# Searching among crystals of space group I4/mmm for a chosen maximum zone-centre phonon frequency without LO shift

Which of 11 crystals of space group I4/mmm has a maximum zone-centre phonon frequency without LO shift of 426.6 cm⁻¹, to within 70.0 cm⁻¹? To find out, the maximum zone-centre phonon frequency without LO shift is calculated for one candidate at a time with r2SCAN in VASP. The table that follows sets out the mean nearest-neighbour distance for each candidate, taken from earlier calculations.

| candidate | mean nearest-neighbour distance (Å) |
|---|---|
| Sc3AlN4 | 2.151 |
| V2Al | 2.566 |
| Hf2Cd | 3.058 |
| La2TeO2 | 2.626 |
| Ag3Sn | 2.976 |
| AlCd2 | 2.724 |
| Cu2CN2 | 1.587 |
| CsN2 | 1.800 |
| TiAu2 | 2.810 |
| SiPb2O4 | 2.028 |
| Pt2Mo | 2.740 |

Among crystals of space group I4/mmm, a larger mean nearest-neighbour distance has usually gone together with a lower maximum zone-centre phonon frequency without LO shift. That pattern steers the search.

1. The first candidate is Cu2CN2, with a maximum zone-centre phonon frequency without LO shift of 1999.1 cm⁻¹.
2. Too high, so we turn to a larger mean nearest-neighbour distance, choosing AlCd2 (2.724 Å), which gives 273.1 cm⁻¹.
3. A straight line through the last two points suggests a mean nearest-neighbour distance near 2.623 Å. Of those left, La2TeO2 (2.626 Å) comes closest, and yields 416.3 cm⁻¹.

With that result, the search has found its crystal, after three runs.